The share of S replaced by Se is sought at which CdS (zinc blende) has a maximum zone-centre vibration frequency of 181 cm⁻¹, with a tolerance of 5 cm⁻¹. Calculations with PET-OMAD-S in UPET decide the question. Calculations are available only at the following settings: 0, 25, 50, 75 and 100 %.

A first calculation at 50 % returns 264 cm⁻¹.
This is too high. A single run does not show the direction of change, so a second run is made at 25 %, giving 271 cm⁻¹.
The last step having gone the wrong way, the next run is placed on the other side, at 75 %, where the result is 252 cm⁻¹.
The last step moved in the right direction but not far enough, so the next run is at 100 %, further on. It gives 181 cm⁻¹.
The deviation from 181 cm⁻¹ is within the tolerance. The search is complete after four runs.

The following table lists each run described above, in the order performed.

<table>
<tr><th>share replaced (%)</th><th>max. vibration at Γ (cm⁻¹)</th></tr>
<tr><td>50</td><td>264</td></tr>
<tr><td>25</td><td>271</td></tr>
<tr><td>75</td><td>252</td></tr>
<tr><td>100</td><td>181</td></tr>
</table>